The problem is to find the pressure at which the maximum zone-centre phonon frequency without LO shift of Hg3SeS2 (P3m1) reaches 281.0 cm⁻¹, within 2.0 cm⁻¹. Calculations with PBE in Quantum ESPRESSO are used to answer it. The admissible settings for a run are 0, 2, 4 and 6 GPa. No other values can be treated.

Starting at 0 GPa, we obtain 252.0 cm⁻¹. The first run was placed at one end of the range of settings, and its result came out too low. Only settings on one side are left to try, so the search moves to 2 GPa, which gives 266.8 cm⁻¹. Drawing a straight line through the two most recent points, we expect the target at roughly 3.9 GPa. The closest setting we can use is 4 GPa. It gives 279.8 cm⁻¹. The result is within the tolerance, so the target of 281.0 cm⁻¹ is met and no further runs are needed.